Goal: a transverse speed of sound of 3.12 km/s, within 0.06 km/s. Candidates: 12 crystals that contain iron. Method: EAM in LAMMPS, one candidate per run.

Known in advance: the mean atomic mass of each candidate. Here it is:

```
candidate,structure,mean atomic mass (u)
FeNiAu2,P4/mmm,127
Fe2Ni6Pd3Pt,Pmm2,82
Fe5Pd,P-3m1,64
Fe6AgPt,P4/mmm,80
Fe6Co,C2/m,56
Fe3CoNi4Pt4,Pmm2,103
FePt3,Cu3Au type,160
Fe2Pd,C2/c,73
FeMo3,R-3m,86
Fe2Ni3Pt3,Pmm2,109
FeCoNi2,Cmmm,58
FeCoPd2,P4/mmm,82
```

For crystals that contain iron, a higher mean atomic mass mostly means a lower transverse speed of sound. We use this to choose the next candidate.

We calculate Fe6AgPt first. It gives 1.67 km/s.

The result is below the target. Next: a crystal with a lower mean atomic mass, namely Fe6Co (56 u). Result: 3.11 km/s.

So the search ends with this crystal, close enough to 3.12 km/s.